Elastic constant C33 of crystals that contain magnesium: search for a set value

Question: which of the 15 crystals that contain magnesium has an elastic constant C33 of 222 GPa, within 10 GPa? The elastic constant C33 is calculated with LDA in VASP 6.6.1, one candidate at a time.

Volume per atom of the candidates, from earlier calculations:

| candidate | structure | volume per atom (Å³) |
|---|---|---|
| Mg2ZnO3 | P-3m1 | 9.15 |
| Mg3ZnSe4 | P4/mmm | 19.22 |
| Mg5SeS4 | I4/mmm | 17.46 |
| MgSnN2 | R3m | 13.72 |
| MgZn2CdO4 | P3m1 | 12.44 |
| Ca2MgO3 | P-3m1 | 11.68 |
| MgHgSe2 | P3m1 | 26.80 |
| MgBe2P2 | P-3m1 | 13.77 |
| MgZnSi2O6 | R3 | 8.71 |
| Mg2GaAgTe4 | I-42m | 30.68 |
| MgS | wurtzite | 21.93 |
| MgZnSe2 | P3m1 | 23.52 |
| Mg3TeS2 | P3m1 | 25.09 |
| MgZn2O3 | P3m1 | 11.45 |
| MgO | P4_2/mnm | 12.03 |

Among crystals that contain magnesium, a larger volume per atom has mostly gone with a lower elastic constant C33 in earlier results. The choice of candidate follows this trend. Starting with Mg3TeS2, the elastic constant C33 comes out as 86 GPa. The result falls short of the target. Next: MgBe2P2, whose volume per atom is smaller (13.77 Å³). Result: 192 GPa. Estimate (straight line, last two results): volume per atom of 10.57 Å³. Remaining candidate closest to it: MgZn2O3, 11.45 Å³. Result: 242 GPa. Linear estimate from the last two results: volume per atom about 12.38 Å³. Closest remaining candidate: MgZn2CdO4, at 12.44 Å³. Result: 217 GPa. The result matches the target 222 GPa, so this is the crystal looked for. The search stops after four runs.